I searched 10 crystals with the wurtzite structure for one with a minimum direct gap of 1.58 eV, allowing 0.10 eV either way. The minimum direct gap of each candidate came from a separate rSCAN calculation in VASP 6.6.1. For the crystal structures, a relaxation with another method, PBEsol, was done first. Before starting, we already had the mean atomic mass for all candidates, given in the following table.

| candidate | mean atomic mass (u) |
|---|---|
| AgCl | 71.7 |
| SiC | 20.0 |
| AlN | 20.5 |
| AlSb | 74.4 |
| GaSb | 95.7 |
| MgS | 28.2 |
| CdSe | 95.7 |
| ZnS | 48.7 |
| CdS | 72.2 |
| AlAs | 51.0 |

A helpful pattern from earlier work on crystals with the wurtzite structure is that those with a higher mean atomic mass mostly have a smaller minimum direct gap. We can use that to decide which candidate to try. For the first run I took AlAs, and the result is 2.24 eV. This is more than the target, which points toward a higher mean atomic mass. CdS, with 72.2 u, gives 1.65 eV. That is close enough to 1.58 eV, so the search stops with this crystal.